Goal: find the biaxial strain in the (001) plane that brings the minimum direct gap of K3SbO4 (P-43n) to 3.36 eV, give or take 0.01 eV. Method: r2SCAN, code: VASP 6.6.1. The setup allows runs at -4.5, -3, -1.5 and 0 % and at nothing in between.

Starting point: -4.5 %, which gives 3.46 eV. The first run sat at one end of the available range and came out too high, so only settings on one side remain. The next run uses -1.5 % and gives 3.40 eV. From the last two runs, a straight line predicts the target at roughly +0.5 %. The nearest setting on offer is 0 %. It yields 3.36 eV. This is close enough. The answer is 0 %, with 3.36 eV.